From 9 crystals that contain lutetium, find one with a band gap of 5.151 eV, to within 0.100 eV. Candidates are calculated singly with PBEsol in GPAW. The crystal structures were relaxed beforehand with another method, r2SCAN. Known in advance is the mean atomic mass of every candidate:

| candidate | mean atomic mass (u) |
|---|---|
| La2Lu2Y2O9 (P3m1) | 63.3 |
| Lu2Ga8Cu (P4/mmm) | 88.3 |
| LuNbO4 (Cmmm) | 55.3 |
| LaLuO3 (P2_1/m) | 72.4 |
| LuYTa2O8 (C2) | 62.8 |
| LuNbO4 (P-4m2) | 55.3 |
| Lu2BeP2S (P-6m2) | 75.5 |
| NaLuSeS (I4_1md) | 77.2 |
| LuYAl2O6 (R32) | 41.4 |

Since earlier results for crystals that contain lutetium mostly pair a higher mean atomic mass with a smaller band gap, this trend directs the search. The first candidate is LaLuO3, with a band gap of 3.817 eV. Too low. Next is LuYTa2O8, chosen for its lower mean atomic mass of 62.8 u, and it gives 4.017 eV. The result lies below the target, so LuNbO4 (Cmmm), whose mean atomic mass is lower at 55.3 u, is tried. It gives 2.269 eV. Against the rule of thumb, LuNbO4 (Cmmm) moved the value away from the target. The mean atomic mass alone does not decide, and the search goes on. To bring the value up, LuYAl2O6 is taken next, since its mean atomic mass is lower (41.4 u). The result is 5.206 eV. Match found. The search is complete after four runs.